# Strain along [0001] under uniaxial stress needed for the target reflectance at 589 nm of Mg4ZnHgAs4 (P3m1)

At which strain along [0001] under uniaxial stress does the reflectance at 589 nm of Mg4ZnHgAs4 (P3m1) come to 44.5 %, within 0.1 %? We answer this with PBEsol calculations in VASP. The available settings are limited to -4.5, -3, -1.5 and 0 %.

Run 1 at 0 % gives 45.5 %. Since the first run, at an extreme setting, came out too high, settings on only one side are left. Next: -3 %, giving 44.8 %. A straight line through the last two runs reaches the target at about -4.3 %. The nearest available setting, -4.5 %, gives 44.5 %. The result meets the target of 44.5 % within tolerance, and the search is complete.